Searching crystals of space group P6_3/mmc for a given minimum direct gap

Target: a minimum direct gap of 0.676 eV, give or take 0.100 eV. Candidates: 11 crystals of space group P6_3/mmc. Method: mBJ in VASP 6.6.1, one crystal per run. Structure relaxation was done separately, with PBEsol.

Each candidate with its mean atomic mass, which we already have:

```
candidate,mean atomic mass (u)
KLiS2,28
InAgO2,64
YAgO2,57
BaAgSb,122
InCuO2,53
GaCuO2,41
KLiO2,20
Li3As,24
Li3Bi,57
Tl2S,147
AlCuO2,31
```

For crystals of space group P6_3/mmc, earlier results point one way: a higher mean atomic mass mostly comes with a smaller minimum direct gap. The choice of candidate follows this.

1. InAgO2 first. Its minimum direct gap is 2.426 eV.
2. Since that is too high, we pick a crystal with a higher mean atomic mass, namely BaAgSb at 122 u. It gives 0.822 eV.
3. Too high. So next a crystal with a higher mean atomic mass: Tl2S, whose mean atomic mass is 147 u. It gives 0.655 eV.

That matches the target of 0.676 eV, so this crystal is the one, found after three runs.